Using MS2 in GPAW 26.7.0, we look for the thickness of a film with (110) faces at which GaN (zinc blende) has a minimum direct gap of 1.868 eV, give or take 0.002 eV. The geometries used here come from an earlier relaxation with PBEsol. Runs are limited to 6.4, 7.9, 9.5 and 11.1 Å, and no other setting can be chosen.

The first run, at 9.5 Å, gives 1.861 eV. Since the result is too low and a single point says nothing about the direction, we add a run at 7.9 Å, which gives 1.867 eV. The result is within the tolerance, which ends the search.